**Steering the mean nearest-neighbour distance of IrRuO4 (Cmmm) with the biaxial strain in the (010) plane**

Which biaxial strain in the (010) plane puts the mean nearest-neighbour distance of IrRuO4 (Cmmm) at 1.972 Å, allowing 0.001 Å either way? Runs with MACE-MPA-0 in MACE 0.3.16 provide the answer. Runs were possible at a fixed set of values, namely -2.4, -1.6, -0.8 and 0 %.

A first run at -2.4 % returns 1.956 Å.
The value stands too low at this point. Because stretching a crystal usually moves its atoms apart, the right move is clear. The search goes to -0.8 %. There it finds 1.972 Å.
That counts as a match for 1.972 Å. The search stops after two runs.